### Bulk modulus of crystals of space group P3m1 that contain selenium: search for a set value

Task: among 10 crystals of space group P3m1 that contain selenium, find one with a bulk modulus of 49.58 GPa (tolerance 0.60 GPa). Method: PBEsol, in GPAW, one candidate per run. The table lists the formation energy of each candidate as obtained in earlier calculations.

```
candidate   formation energy (eV/atom)
Zn3Cd3Se5S                      -0.600
ZnHgSe2                         -0.414
BeCd2Se3                        -0.545
Sn2PbTe2Se                      -0.357
Zn3HgSeS3                       -0.608
MgZnSe2                         -0.921
Hg4TeSeS2                       -0.180
Cd4TeSeS2                       -0.525
Zn4TeSeS2                       -0.629
MgZnSeS                         -1.041
```

In earlier results for crystals of space group P3m1 that contain selenium, the bulk modulus is mostly lower where the formation energy is higher. This is used to select among the candidates.

The first candidate is MgZnSe2. Its bulk modulus: 54.87 GPa. Since the last result is too high, the next candidate has a higher formation energy: Zn4TeSeS2, at -0.629 eV/atom, giving 65.79 GPa. With Zn4TeSeS2, the result moved away from the target. The rule of thumb fails here, so formation energy is not the only factor. The search continues. Since the last result is too high, the next candidate has a higher formation energy: Sn2PbTe2Se, at -0.357 eV/atom, giving 49.17 GPa. The target is 49.58 GPa, and this crystal meets it. Total: three runs.